# Screening crystals that contain barium for band gap

Among 10 crystals that contain barium, one with a band gap of 3.91 eV, to within 0.20 eV, is sought. Each candidate is calculated in turn with optB88-vdW in VASP 6.6.1.

Below, each candidate is listed with its known mean atomic mass.

| candidate | structure | mean atomic mass (u) |
|---|---|---|
| Ba3GaO | Pm-3m | 99.5 |
| Ba2ZrTiO6 | P4/mmm | 51.0 |
| Ba2ZrSnO6 | Fm-3m | 58.1 |
| Ba2ScBiO6 | R-3 | 62.5 |
| Ba2LaSbO6 | Fm-3m | 63.1 |
| BaAgBi | P6_3/mmc | 151.4 |
| BaTiO3 | Amm2 | 46.6 |
| BaZrAl2O6 | P4/mmm | 37.9 |
| BaAuBi | P6_3/mmc | 181.1 |
| BaCd2S3 | Cmmm | 76.4 |

For crystals that contain barium, earlier results link the mean atomic mass to the band gap: where the mean atomic mass is higher, the band gap is mostly smaller. The choice of candidates follows this.

First, BaAuBi is calculated: 0.00 eV. Too low, so the search moves to a lower mean atomic mass. Ba2ZrSnO6, with 58.1 u, gives 3.79 eV. This is the crystal that was looked for, and the search ends.